## Finding the biaxial strain in the (001) plane at which InCuGeSe4 (I-4) reaches a target minimum direct gap

To determine at which biaxial strain in the (001) plane the minimum direct gap of InCuGeSe4 (I-4) comes to 0.38 eV (within 0.01 eV), we performed a series of PBE+D3(BJ) calculations with CP2K. Runs can be carried out only at -2, -1, 0, +1 and +2 %, with no intermediate settings.

At −1 %, the initial run returns 0.44 eV. Being too high, this value called for a second run to establish the direction, and at −2 % we find 0.38 eV. With this result inside the tolerance, the search stops, having taken two runs in total.